# Finding the thickness of a film with (110) faces that gives ZnPdRuPb (P4mm) a chosen mean nearest-neighbour distance

Which thickness of a film with (110) faces gives ZnPdRuPb (P4mm) a mean nearest-neighbour distance of 2.628 Å, within 0.002 Å? This is found by calculation, with MACE-MPA-0 in MACE. The choice is restricted to 4.6, 6.8, 9.1 and 11.4 Å.

A first run is made at 11.4 Å. It gives 2.670 Å. Since the first run sat at the edge of the available settings and its value was too high, the remaining settings all lie on one side. Of these, 9.1 Å is tried next and gives 2.666 Å. The step was in the right direction but fell short. A run at 4.6 Å gives 2.628 Å. That meets the target of 2.628 Å within the tolerance, so no further runs are needed.